Finding the pressure at which Ag (bcc) reaches a set change in volume per atom

At which pressure does the change in volume per atom of Ag (bcc) reach -2.171 %, within 0.300 %? I answer this with rSCAN calculations in GPAW 26.7.0. Runs are possible at 2.5, 5, 7.5 and 10 GPa, and at no settings outside this list.

I start at 7.5 GPa, which gives -5.983 %.

Since the result is too low and one point does not show the direction, I add a run at 2.5 GPa. It yields -2.267 %. This result is close enough to the target of -2.171 %, and I end the search after two runs.